**Crystals that contain silicon: a search on bulk modulus**

Target: a bulk modulus of 63.8 GPa, within 5.0 GPa. The candidates are 8 crystals that contain silicon. We run PET-OMAD-S calculations in UPET, one crystal after another. The formation energy of every candidate is already known from earlier calculations. Here they are.

| candidate | formation energy (eV/atom) |
|---|---|
| SiSn2Pb5 (R3m) | 0.26 |
| HfSi4GeN8 (Pm) | -1.03 |
| SiGe11 (Cm) | 0.00 |
| NbPdSi (Pnma) | -0.77 |
| TiPtSiGe (P2_1) | -0.59 |
| HfTiSi4N8 (Pm) | -1.23 |
| Y3Si2Cl (P-3m1) | -1.03 |
| Si3As4 (P-43m) | -0.02 |

For crystals that contain silicon, earlier results link formation energy and bulk modulus. As the formation energy rises, the bulk modulus usually falls. The choice follows that link.

1. The search begins with SiSn2Pb5, which gives 33.2 GPa.
2. Too low. We move to a lower formation energy and try SiGe11 (0.00 eV/atom). The result is 66.2 GPa.

This crystal meets the target of 63.8 GPa within the tolerance. We stop here, after two runs.